Among 12 films that contain gallium, which one has an electron affinity of 2.49 eV? The tolerance is 0.07 eV. Candidates are calculated one after another with PBE+D3(BJ) in VASP. The crystal structures were relaxed beforehand with PBE. The band gap of each candidate is known from earlier calculations. The values are listed below.

```
candidate          crystal structure    film  band gap (eV)
AlGa2P3(010)                    Imm2   5.8 Å          0.476
NaGaSe2(101)                  I4/mcm   4.9 Å          1.954
Ga2InBiAs2(11-20)               P3m1   8.6 Å          0.532
AgGaS2(110)                    I-42d   6.1 Å          1.897
Al2GaInP4(010)                    Cm   9.9 Å          1.125
GaSb(110)                zinc blende  11.0 Å          0.429
CsGaS2(100)                     C2/c  10.7 Å          2.511
Ga3SbAs2(010)                   Imm2  12.5 Å          0.539
Ga2SbAs(11-20)                   R3m   8.5 Å          0.756
GaInAs2(11-20)                   R3m   8.4 Å          0.924
Ga4InAs5(100)                   Imm2   8.3 Å          1.036
GaN(10-10)                  wurtzite   5.6 Å          1.790
```

Earlier results indicate a rule for films that contain gallium. Those with a larger band gap mostly show a smaller electron affinity. The search relies on this rule. First, GaInAs2(11-20) is calculated. The result is 4.02 eV. The value is above the target. The next candidate needs a larger band gap. CsGaS2(100) has 2.511 eV and gives 2.47 eV. This crystal fulfils the target of 2.49 eV. The search is complete.